This search concerned the pressure needed for SnS2 (CdI2 type) to reach a density of 4.98 g/cm³, within 0.03 g/cm³. The density was calculated with PBE+D3(BJ), using GPAW. Runs were possible at 0, 1.5, 3, 4.5 and 6 GPa and at no intermediate or further settings.

The first run, at 0 GPa, gave 4.51 g/cm³. At this stage the result was too low. It is known that pressure raises the density, so the search moved to 3 GPa. There the value was 4.86 g/cm³.

A linear estimate from the last two runs put the target at about 4.0 GPa, so the next run was made at the nearest available setting, 4.5 GPa. It gave 4.99 g/cm³. That value was close enough to 4.98 g/cm³, and no further runs were made. In total the search took three runs.